## Search for the biaxial strain in the (100) plane that gives Co2AuSn (P4/mmm) the wanted strain normal to the plane

Here the question is at what biaxial strain in the (100) plane the strain normal to the plane of Co2AuSn (P4/mmm) comes to -0.84 % within 0.20 %, and it is answered by PET-OMat-S calculations run in UPET. Only the settings -2, -1, +1 and +2 % were accessible in the calculations.

A value of 1.78 % is obtained in the first run, at -2 %. The value obtained so far is too high. Since a crystal that is stretched in a plane usually gets thinner across it, the next run uses -1 %, which gives 0.88 %.

A straight line through the last two runs reaches the target at about +0.9 %. The nearest available setting is +1 %, which gives -0.91 %. That is close enough to -0.84 %, and the search concludes after three runs.